We search for the strain along [100] under uniaxial stress at which the density of GeO2 (rutile) reaches 6.354 g/cm³ within 0.005 g/cm³, computing each run with LDA in CP2K. Runs are possible only at -2, -1, 0, +1 and +2 %, and the search therefore stays within this set.

Starting at 0 %, we find 6.380 g/cm³. The current value is too high. Since stretching a crystal usually lowers its density, the search moves to +1 %, which gives 6.362 g/cm³.

The direction is right and the step too small. We run next at +2 %, which yields 6.339 g/cm³. The search ends without a match. Settings +1 % and +2 % sit next to each other and their results enclose 6.354 g/cm³, yet both miss the tolerance. The nearer one is +1 % at 6.362 g/cm³. Interpolating linearly between them gives roughly +1.3 %.